Calculations with PET-OMat-S in UPET 0.3.1 are used, one candidate at a time, to find which of 11 crystals that contain hafnium has a volume per atom of 20.1 Å³ to within 0.4 Å³. The following table gives the known mean atomic mass of every candidate.

```json
[
  {"candidate": "HfTaCo4Si4 (Cmmm)", "mean atomic mass (u)": 71},
  {"candidate": "HfTiNbRuN4 (P2/m)", "mean atomic mass (u)": 60},
  {"candidate": "HfTaNbN3 (P2_1/m)", "mean atomic mass (u)": 82},
  {"candidate": "Hf2Ti2C3N (R-3m)", "mean atomic mass (u)": 63},
  {"candidate": "Hf2Ti3CN4 (C2/m)", "mean atomic mass (u)": 57},
  {"candidate": "Zr2HfTiO8 (Cmm2)", "mean atomic mass (u)": 45},
  {"candidate": "Hf2Ti3MoN6 (Cm)", "mean atomic mass (u)": 57},
  {"candidate": "ZrHfS4 (P2_1/m)", "mean atomic mass (u)": 66},
  {"candidate": "HfTi2CN2 (Immm)", "mean atomic mass (u)": 52},
  {"candidate": "HfSi (NiAs type)", "mean atomic mass (u)": 103},
  {"candidate": "Hf3P2S3 (P-62m)", "mean atomic mass (u)": 87}
]
```

As earlier results for crystals that contain hafnium show, those with a higher mean atomic mass tend to have a larger volume per atom, which serves as a guide in choosing candidates. For Hf3P2S3, the first candidate, the volume per atom comes out as 19.6 Å³. With the value too low, HfSi follows, having a higher mean atomic mass of 103 u. It gives 20.1 Å³. This crystal is therefore the one that was sought.